For MgTiBi2O6 (R-3), the biaxial strain in the (0001) plane was sought at which the density equals 8.227 g/cm³ to within 0.030 g/cm³, using SevenNet with SevenNet-0+D3(BJ). Calculations are available only at -3, -1.5, 0, +1.5 and +3 %.

Starting at -1.5 % gave 8.057 g/cm³.

It is known that stretching a crystal usually lowers its density. Because the current value is too low, -3 % was chosen next, and it yielded 8.224 g/cm³. This lies within the tolerance, and the search was completed.